## Finding the thickness of a film with (110) faces that gives MgZnO2 (P4/mmm) a chosen band gap

The aim is to find the thickness of a film with (110) faces at which MgZnO2 (P4/mmm) has a band gap of 3.24 eV, within 0.01 eV. The runs were made with HSE06@PBE in GPAW. Structural relaxation had been done earlier, with LDA. Calculations can be run only at the settings 6.3, 8.4, 10.5 and 12.6 Å, so the answer has to be taken from among these values.

At 8.4 Å, the first run yields 3.15 eV. With the result too low and only one point so far, a second run at 10.5 Å is needed. It yields 3.19 eV.

Moving on in the same direction, the next run at 12.6 Å gives 3.24 eV. This is within the tolerance of the target, so the search ends after three runs.